The aim is to determine the biaxial strain in the (0001) plane at which the density of SiGe3 (R-3m) reaches 4.543 g/cm³ to within 0.006 g/cm³. The question is addressed through calculations with Tersoff in LAMMPS. Runs were possible at 0, +0.5, +1 and +1.5 % only, and the discussion below is confined to these settings.

Beginning at 0 %, the first run returns 4.654 g/cm³. At +1 %, the calculation gives 4.580 g/cm³. This setting was selected because the preceding value was too high and because stretching a crystal usually lowers its density.

A straight line through the last two results reaches the target at about +1.50 %. The nearest available setting is +1.5 %, which gives 4.544 g/cm³. This lies within the tolerance, and the search therefore ends after three runs.

For reference, the following table lists every run in the sequence in which it was performed.

```
strain (%),density (g/cm³)
0,4.654
1,4.580
1.5,4.544
```